Search among crystals that contain nitrogen for a set shear modulus

Using SevenNet 0.13.0 with SevenNet-0, we calculate the shear modulus of 16 crystals that contain nitrogen one by one until one comes to 68.9 GPa, within 4.0 GPa.

Known values of the volume per atom, from earlier calculations, are as follows:

```
candidate            volume per atom (Å³)
Hf2TiNbN4 (Cmmm)                    11.13
Al3GaIn2N6 (Cm)                     12.46
VMo2N (P6_3/mmc)                    12.47
In6PN5 (Cm)                         17.58
Hf4TiCN4 (R3m)                      11.40
ZrHfCN (P4/mmm)                     12.45
ScInN2 (Pmmn)                       12.25
Zr2TaNbN4 (Pmm2)                    11.52
Zr7VN8 (P-3m1)                      12.28
Sr2TiN2F2 (I4/mmm)                  15.05
HfTi6N7 (C2/m)                       9.94
Al5AsP2N2 (R3m)                     16.63
TaNbVN3 (P-6)                       10.97
InN (rock salt)                     13.07
MgZnGa4N4F4 (F-43m)                 12.45
Ni2Cu2N (P4/mmm)                    10.67
```

Candidates are chosen using a trend seen in earlier results for crystals that contain nitrogen. Those with a larger volume per atom mostly show a lower shear modulus.

Starting with Hf4TiCN4, we obtain 107.9 GPa.

This is too high, so the next candidate has a larger volume per atom: InN, with 13.07 Å³. It gives 68.1 GPa.

That meets the target of 68.9 GPa within the tolerance. The search ends here, after two runs.